The aim is to find the strain along [0001] under uniaxial stress at which the Fermi velocity of HfWN2 (P-6m2) reaches 2.689 ×10⁵ m/s, within 0.007 ×10⁵ m/s. This is determined from revPBE calculations in FLEUR MaX-R8.1. Before the present calculations, each structure was relaxed with PBE. Results can be obtained for -2.4, -1.6, -0.8 and 0 %, and for no setting in between or beyond.

The initial run is at 0 %. It gives 2.672 ×10⁵ m/s. Starting from an extreme setting gave a value that is too low. That leaves settings on one side only, and the next run, with -0.8 %, gives 2.708 ×10⁵ m/s. The results for -0.8 % and 0 % enclose 2.689 ×10⁵ m/s, yet both fall outside the tolerance, and these two settings are neighbours. The best available result is therefore 2.672 ×10⁵ m/s, from 0 %. On a straight line between the two, the target is reached at about -0.38 %.